Using PBEsol in VASP, I looked for the biaxial strain in the (100) plane at which the density of SiGeSn2O8 (I-4) equals 6.315 g/cm³ to within 0.010 g/cm³. I could only run the calculations at -0.75, 0, +0.75 and +1.5 %, so the answer has to come from those settings.

I began with 0 %, which gives 6.395 g/cm³. So far the value was too high. It is well established that stretching a crystal usually lowers its density, so the next setting to try was +1.5 %, and it gave 6.297 g/cm³. The target lies between the results at 0 % and +1.5 %, so I tried +0.75 %, which lies between them. It gives 6.345 g/cm³. Here the search comes up empty. The results for +0.75 % and +1.5 %, two neighbouring settings, lie on either side of the target of 6.315 g/cm³, but both fall outside the tolerance. +1.5 % is the closer, giving 6.297 g/cm³, and a straight line between the two reaches the target near +1.22 %.